We set out to find which share of Ti replaced by Hf gives TiO2 (rutile) a lattice parameter c of 3.22 Å, within 0.01 Å, by calculating with r2SCAN in the unnamed code. Any answer has to come from a short list, since runs are available at 0, 25, 50, 75 and 100 % and nowhere in between.

At 50 %, the starting point, the result is 3.09 Å. Too low, then. Since one result says nothing about the direction of change, a further run follows at 0 %, producing 2.95 Å. On a straight line through the last two points, the target falls at about 96 %. The closest setting we can use is 100 %, and it yields 3.22 Å. The result is within the tolerance, so the search finishes after three runs.